At which strain along [100] under uniaxial stress does the volume per atom of Si5C3 (Pm) come to 12.78 Å³, to within 0.01 Å³? Calculations with MEAM in LAMMPS are used to find out. Calculations are available only at the following settings: -1, 0, +1 and +2 %.

A first calculation at 0 % yields 12.62 Å³. So far the value is too low. It is known that stretching a crystal usually gives it more volume. The next setting is therefore +1 %, which gives 12.70 Å³. A straight line through the last two runs reaches the target at about +2.0 %. The nearest available setting is +2 %, which gives 12.78 Å³. This meets the target of 12.78 Å³ within the tolerance, and the search stops here.